Using SevenNet-0 in SevenNet, the volume per atom is calculated for one candidate after another, in order to find which of 11 crystals that contain calcium reaches 30.54 Å³ within 0.60 Å³.

The mean atomic mass is known for every candidate and is given in the following table.

\begin{tabular}{lr}
\hline
candidate & mean atomic mass (u) \\
\hline
Sr2Ca2Bi2O (Imm2) & 98 \\
Ca2PdCl2O2 (I4/mmm) & 41 \\
Ca2HN (P-3m1) & 24 \\
CaCd2PbO4 (P4/mmm) & 67 \\
CaYCuAgO5 (P4mm) & 42 \\
Ba3Ca3GaBiO2 (P-4m2) & 84 \\
CaZr2PbO6 (R3m) & 53 \\
CaCdF4 (R-3m) & 38 \\
Ca2SbF (P4/mmm) & 55 \\
Ca2NbBiO6 (Amm2) & 48 \\
Ca2ZnO3 (P-6m2) & 32 \\
\hline
\end{tabular}

Among crystals that contain calcium, a higher mean atomic mass has in earlier results mostly gone with a larger volume per atom, and the search is guided accordingly.

1. For Ca2NbBiO6, the first candidate, the calculation gives 22.12 Å³.
2. To raise the result, the search moves to a higher mean atomic mass: Ba3Ca3GaBiO2, with 84 u, gives 28.25 Å³.
3. The last two results suggest, by a linear estimate, a mean atomic mass of about 97 u. Sr2Ca2Bi2O is closest among those left, at 98 u. It yields 30.16 Å³.

As this agrees with the target value of 30.54 Å³ within the tolerance, this crystal is the one sought.